# Finding a given longitudinal speed of sound among crystals that contain sulfur

The task is to find, among 11 crystals that contain sulfur, one with a longitudinal speed of sound of 6.3 km/s, within 0.1 km/s. Candidates are calculated one by one with PBEsol in the unnamed plane-wave code.

Already known for all candidates is the mean atomic mass, listed here:

```
candidate      structure  mean atomic mass (u)
AlGa2InS6             R3                    47
Sc3Sb2S            P-3m1                    68
Al2TeSeS              Cc                    59
Mg3Zn2CdSe3S3       P31m                    54
GeSn2Se2S           P3m1                    83
Y2Cu2SeSO2          Imma                    56
GaCd2AgS4          I-42m                    66
MgS             wurtzite                    28
ZnCu2PbS4          I-42m                    66
InCuSeS               Pm                    72
Zn5Cd2S7             R3m                    55
```

For crystals that contain sulfur, mean atomic mass and longitudinal speed of sound mostly move in opposite directions in earlier results. A higher mean atomic mass thus points to a lower longitudinal speed of sound. This rule is limited to crystals that contain sulfur.

For the first candidate, Al2TeSeS, the longitudinal speed of sound is 3.7 km/s. Since the result is too low, the next choice is MgS, with a lower mean atomic mass of 28 u. The calculation gives 6.3 km/s. This crystal is the one we were looking for. The search ends after two runs.